The search covers 13 point defects in crystals that contain tin. Target: a defect formation energy of 3.06 eV, within 0.20 eV. Each candidate is calculated in turn, with PBE in CP2K. Each candidate has a maximum shift of a host atom from earlier calculations. These are listed below.

\begin{tabular}{lrrr}
\hline
candidate & crystal structure & defect & max. shift of a host atom (Å) \\
\hline
SiSn7 & P-43m & Sn-on-Si antisite, cell of 32 atoms & 0.186 \\
Hf2SiSnO8 & I-4m2 & Hf vacancy (8-fold site), cell of 23 atoms & 0.392 \\
Si2Ge3Sn & Cm & Sn-on-Si antisite (next to 2 Ge, 1 Si and 1 Sn), cell of 36 atoms & 0.173 \\
SnPbSeS & Pmm2 & Pb-on-Sn antisite, cell of 32 atoms & 0.125 \\
SiSn3O8 & Cmmm & O vacancy (next to 3 Sn), cell of 23 atoms & 0.216 \\
GeSnO4 & Pnc2 & Ge-on-Sn antisite, cell of 24 atoms & 0.148 \\
Si4Ge3Sn & Pm & Si interstitial, +0.75\% biaxial strain in the (100) plane, cell of 33 atoms & 0.077 \\
Si5Ge4Sn3 & P3m1 & Ge-on-Sn antisite (site 3 of 3), cell of 36 atoms & 0.142 \\
Si4GeSn3 & R3m & Sn-on-Si antisite (site 4 of 4), cell of 32 atoms & 0.191 \\
Si5Ge2SnC4 & Cm & Si-on-C antisite (site 2 of 4), cell of 24 atoms & 0.976 \\
Si5Sn3 & P-43m & Sn-on-Si antisite (next to 1 Si and 3 Sn), cell of 32 atoms & 0.178 \\
SiGeSn2O8 & Immm & O vacancy (next to 1 Si and 2 Sn), cell of 23 atoms & 0.192 \\
Si4Ge7Sn & P3m1 & Si vacancy (site 3 of 4), cell of 47 atoms & 1.979 \\
\hline
\end{tabular}

Among point defects in crystals that contain tin, a larger maximum shift of a host atom mostly goes with a higher defect formation energy. Earlier results show this. The choice of candidate follows it.

The search starts with the Hf vacancy in Hf2SiSnO8. The result is 17.43 eV.

That is too high. The next candidate has a smaller maximum shift of a host atom: the Si interstitial in Si4Ge3Sn, at 0.077 Å. It gives 3.09 eV.

This is the crystal that was looked for. The search took two runs.